Finding the strain along [0001] under uniaxial stress at which SrCaTeS (R3m) reaches the wanted band gap

At which strain along [0001] under uniaxial stress does the band gap of SrCaTeS (R3m) come to 1.759 eV, within 0.006 eV? We answer this with PBE calculations in SIESTA. The available settings are limited to -2, -1, 0, +1 and +2 %.

We start at -2 % and obtain 1.779 eV. Result of the first run: too high, at the end of the range of settings. The search therefore continues on the one remaining side, with -1 %, which gives 1.756 eV. This is within tolerance of the target, so the search ends. Exactly 1.759 eV would follow at about -1.13 %, interpolating between the runs.